Target: a longitudinal speed of sound of 7.6 km/s for InP (zinc blende), to within 0.2 km/s. Variable: share of In replaced by Al. Calculations: PET-OMAD-S, UPET. Calculations are available only at 0, 25, 50, 75 and 100 %.

The first run, at 50 %, gives 5.7 km/s.
The value falls short of the target. One run does not show which way to go, so the next is at 0 %, giving 4.7 km/s.
That step went the wrong way, so the setting is changed to the other side, 100 %. Result: 7.7 km/s.
The deviation from the target 7.6 km/s is within the tolerance, so the search stops here.